# A target ionisation energy among films that contain arsenic

The aim is to find which of 12 films that contain arsenic has an ionisation energy of 5.3 eV, within 0.2 eV. The ionisation energy is calculated for one candidate at a time with HSE06@PBE in GPAW 26.7.0. Before these calculations, the structures were relaxed with a different method, r2SCAN. Values of band gap from earlier calculations are collected for all candidates in the following table.

```
candidate         crystal structure    film  band gap (eV)
Al2InAs3(11-20)                P3m1   6.2 Å           1.10
Al2In3As3P2(010)                 Cm   8.3 Å           1.91
RbAsF6(11-20)                   R-3   7.6 Å           8.23
AlInAsP(11-20)                 P3m1   8.2 Å           2.38
In3AsP2(11-20)                 P3m1   4.2 Å           2.34
Al4AsP3(010)                     Cm   3.9 Å           3.02
KAsF6(11-20)                    R-3  11.1 Å           7.99
AlGa2Sb2As(100)                Imm2   8.6 Å           1.08
Ga6SbAs5(10-10)                P31m  12.1 Å           1.58
Al2BAsP2(100)                 I-4m2   3.6 Å           2.51
Al2GaAs3(11-20)                P3m1   4.0 Å           2.55
AlGa3As2P2(010)                  Cm   3.9 Å           2.53
```

The next candidate was chosen using a trend from earlier results for films that contain arsenic: a larger band gap mostly goes with a higher ionisation energy.

KAsF6(11-20) is calculated first, with a result of 11.4 eV.

The result is above the target, so we choose a crystal with a smaller band gap, namely Ga6SbAs5(10-10) (1.58 eV). It gives 5.2 eV.

This is within the tolerance, and the search ended after two runs with this crystal.